### Finding the biaxial strain in the (0001) plane that gives ScInO3 (P6_3/mmc) a chosen density

Task: find the biaxial strain in the (0001) plane that gives ScInO3 (P6_3/mmc) a density of 5.30 g/cm³, within 0.01 g/cm³. The answer comes from PBEsol calculations done in VASP 6.6.1. The available settings are -0.75, 0, +0.75 and +1.5 %, and no others can be run.

The first run, at 0 %, gives 5.40 g/cm³. So far the result is too high. It is known that stretching a crystal usually lowers its density. This points to +0.75 % as the next setting, which gives 5.35 g/cm³. By a linear estimate from the last two runs, the target lies at about +1.50 %. The next run uses the nearest setting, +1.5 %, and gives 5.30 g/cm³. This is within the tolerance, and the search ends after three runs.